Using PBEsol+D3 in SIESTA, we calculate the band gap of 14 crystals that contain nitrogen in sequence until one reaches 2.5 eV within 0.1 eV. The structures used here were obtained from an earlier relaxation with PBEsol.

For all candidates, the mean atomic mass is available beforehand:

| candidate | mean atomic mass (u) |
|---|---|
| GaIn3N4 (R3m) | 58.78 |
| Al2InN3 (P3m1) | 35.13 |
| Al2GaInN4 (R3m) | 36.82 |
| Si3N4 (P31c) | 20.04 |
| Al2GaN3 (Cm) | 27.62 |
| Al2GaIn2N5 (R3m) | 42.34 |
| Si3N4 (P6_3/m) | 20.04 |
| AlIn2N3 (I-4m2) | 49.77 |
| AlGa2N3 (I-4m2) | 34.74 |
| Si3N4 (Fd-3m) | 20.04 |
| GaInN2 (P3m1) | 53.14 |
| Sn3N4 (Fd-3m) | 58.88 |
| Ca3AsN (Pnma) | 41.83 |
| La3Al3N2O6 (Cm) | 44.41 |

Among crystals that contain nitrogen, previous calculations indicate that those with a higher mean atomic mass tend to have a smaller band gap. The search uses this trend. For Sn3N4, the first candidate, the band gap comes out as 0.5 eV. The result falls short of the target. We turn to Ca3AsN, whose mean atomic mass is lower at 41.83 u, and obtain 0.9 eV. Since the value lies below the target, we choose Al2GaN3, a crystal with a lower mean atomic mass (27.62 u). It returns 3.4 eV. The last two results, joined by a straight line, point to a mean atomic mass of roughly 32.74 u. AlGa2N3, with 34.74 u, is nearest among those left and returns 2.5 eV. No further candidates need to be examined, since this crystal meets the tolerance.